Matching a wanted formation energy within crystals of space group I-4m2

Among 15 crystals of space group I-4m2, one with a formation energy of -0.46 eV/atom (tolerance 0.06 eV/atom) is sought. Each candidate is calculated separately, r2SCAN in the unnamed plane-wave code.

The table lists the mean nearest-neighbour distance of each candidate, taken from earlier calculations.

| candidate | mean nearest-neighbour distance (Å) |
|---|---|
| HfCoNiSi2 | 2.366 |
| La2Ga5In5Pt | 2.776 |
| YNbSiGeS8 | 2.252 |
| TiNbAl2 | 2.737 |
| GaIn2Bi3 | 2.849 |
| NbGaCu4O8 | 1.878 |
| Zr2Mo2CN | 2.087 |
| SrNiCuAs2 | 2.572 |
| CaCoNiSn2 | 2.683 |
| LiIn2BiSe2 | 2.652 |
| TaNbCN | 2.203 |
| AlGaPN | 2.294 |
| In2CuAsS2 | 2.446 |
| RbNaCuBr4 | 2.648 |
| NbWO4 | 1.992 |

Earlier results for crystals of space group I-4m2 show that those with a larger mean nearest-neighbour distance mostly have a higher formation energy. This guides the choice of the next candidate. First candidate: GaIn2Bi3, formation energy -0.05 eV/atom. Too high. RbNaCuBr4, whose mean nearest-neighbour distance is 2.648 Å, is smaller in mean nearest-neighbour distance and gives -1.22 eV/atom. A straight line through the last two results puts the target at a mean nearest-neighbour distance of about 2.779 Å. Nearest remaining: La2Ga5In5Pt (2.776 Å), which gives -0.47 eV/atom. That is within the tolerance around the target of -0.46 eV/atom, so this crystal is the answer. The search took three runs.